# Finding a chosen electron affinity among films that contain zirconium

Question: which of 10 films that contain zirconium has an electron affinity of 2.3 eV, within 0.1 eV? The electron affinity is calculated for one candidate at a time, with PBEsol in VASP. Known mean nearest-neighbour distance values for the candidates, from earlier calculations:

| candidate | crystal structure | film | mean nearest-neighbour distance (Å) |
|---|---|---|---|
| Li2ZrF6(10-10) | P-31m | 17.2 Å | 1.98 |
| CaZrNi2Sb2(11-20) | R3m | 6.5 Å | 2.56 |
| Sr2ZrTiO6(100) | I4/m | 11.2 Å | 2.05 |
| ZrNF(001) | P2_1/c | 5.3 Å | 2.01 |
| ZrHfSeO3(010) | – | 10 Å, Se at the surface | 2.20 |
| Zr2HfS6(11-20) | P-3m1 | 9.4 Å | 2.48 |
| ZrO2(100) | P4_2/nmc | 14.3 Å | 2.04 |
| ZrGeO4(101) | I4_1/a | 4.4 Å | 1.80 |
| Zr3Hf3S4O8(001) | – | 8 Å, S at the surface | 2.16 |
| ZrSe2(100) | Pca2_1 | 10.0 Å | 2.58 |

Earlier results for films that contain zirconium show that those with a larger mean nearest-neighbour distance mostly have a larger electron affinity. This guides the choice.

Starting with Li2ZrF6(10-10), the electron affinity comes out at 2.0 eV. To bring the value up, ZrO2(100) is chosen (mean nearest-neighbour distance 2.04 Å, larger). Result: 2.3 eV. This crystal fits the target, and the search ends after two runs.